At what thickness of a film with (11-20) faces does the density of states near the Fermi level of CoPdO2 (R-3m) reach 0.477 states/eV per atom, within 0.020 states/eV per atom? Calculations with PBE in Quantum ESPRESSO 7.5 answer this. No setting other than 4.3, 5.7, 7.2 and 8.6 Å is open for a run.

First run: 0.706 states/eV per atom at 5.7 Å. The value is above the target. A second run at 8.6 Å is needed to find the direction. It gives 0.491 states/eV per atom. The target is met at 8.6 Å, where the value is 0.491 states/eV per atom.